Calculations with PBEsol in VASP are used to find which of 9 crystals of two elements reaches a density of 5.8 g/cm³, within 0.2 g/cm³. We go through the candidates one by one.

The mean atomic mass is already known for every candidate. It is listed below.

| candidate | mean atomic mass (u) |
|---|---|
| YbB6 (Pm-3m) | 34 |
| WO3 (P4/nmm) | 58 |
| GaIn (zinc blende) | 92 |
| CdTe (CsCl type) | 120 |
| ZnS (P6_3mc) | 49 |
| Y3Mg (Fm-3m) | 73 |
| PtS2 (P6_3mc) | 86 |
| PtS (P4_2/mmc) | 114 |
| ScRu3 (Cu3Au type) | 87 |

A trend from earlier results guides the choice. Among crystals of two elements, those whose mean atomic mass is higher mostly have a density that is higher.

We begin with PtS. Its density comes out as 10.3 g/cm³. Too high. To bring the value down, we move to a lower mean atomic mass. The next candidate is WO3 with 58 u, and it gives 6.9 g/cm³. A straight line through the last two results puts the target at a mean atomic mass of about 40 u. Of the crystals left, YbB6 comes nearest, with 34 u. It gives 5.7 g/cm³. We are now within the tolerance, so this is the crystal the search was meant to find.